Calculations with PET-OMAD-S in UPET were used to find the biaxial strain in the (001) plane that brings the mean nearest-neighbour distance of ZrZn4Sb2As2 (P4/mmm) to 2.638 Å within 0.002 Å. Within this data set, the setting takes the values -3, -1.5, 0, +1.5 and +3 % only.

The search starts at 0 %, with a result of 2.647 Å.

The value obtained so far is too high, and stretching a crystal usually moves its atoms apart. The search therefore moved to -1.5 %, where the result is 2.637 Å.

The deviation from the target of 2.638 Å is within the tolerance, and the search ends after two runs.

An interpolation between the runs gives about -1.35 % as the setting for exactly 2.638 Å.